**Controlling the density of YGa2N3 (Cm) by pressure**

At what pressure does the density of YGa2N3 (Cm) reach 5.79 g/cm³ within 0.01 g/cm³? Runs with PBEsol in VASP 6.6.1 settle this. Calculations are available only at 0, 2.5, 5 and 7.5 GPa, so the answer must be chosen from these settings.

At 0 GPa, the starting point, the result is 5.60 g/cm³. Because pressure raises the density, a value that is too low calls for a move to 5 GPa. That setting gives 5.79 g/cm³. The search thus ends at 5 GPa, with 5.79 g/cm³ after two runs.